We look for the thickness of a film with (110) faces at which GaP (zinc blende) has a band gap of 3.304 eV, within 0.040 eV, and run PBE0@PBE calculations in GPAW to find it. A relaxation with PBE provides the crystal structures for these calculations. Only 3.9, 7.8, 11.7 and 15.6 Å are available as settings for the runs.

At 11.7 Å, the first calculation yields 2.520 eV. The value is too low. With only one run we cannot tell the direction, so a second run at 15.6 Å follows and gives 2.485 eV. We move away from the target, so the next run goes the other way, to 7.8 Å, and yields 2.624 eV. The last step goes the right way but not far enough, so we continue to 3.9 Å. It gives 3.326 eV. With this result inside the tolerance, the search is complete.